The target is an electron affinity of 2.361 eV, within 0.070 eV, among 11 films that contain indium. Each candidate is calculated separately with HSE06 in the unnamed code. Before these calculations, all structures had been relaxed with PBEsol.

Earlier calculations supply the following values of band gap:

```
candidate,crystal structure,film,band gap (eV)
ScZnInO4(11-20),R3m,8.5 Å,3.437
AlGaInSb3(100),Imm2,6.7 Å,0.432
Sc3GaIn2N6(010),C2/m,14.4 Å,1.658
GaIn3N4(11-20),R3m,5.2 Å,1.425
Li2ScInO4(100),I-4m2,4.2 Å,3.784
Sc2InN3(10-10),P-3m1,14.0 Å,0.830
ScInN2(10-10),R-3m,3.8 Å,1.240
ZrInAgTe3(010),P2_1/m,4.1 Å,1.621
In2PN(110),Pmc2_1,16.6 Å,1.035
AlInSbAs(11-20),P3m1,13.0 Å,1.442
In2CuAgS4(100),I-4,8.4 Å,1.594
```

The choice is guided by earlier results for films that contain indium: where the band gap is larger, values of electron affinity are mostly lower.

The first result, for AlInSbAs(11-20), is 3.846 eV. The value is too high, so Li2ScInO4(100) is tried next for its larger band gap of 3.784 eV. It gives 2.321 eV. This is the crystal that was looked for, and the search ends.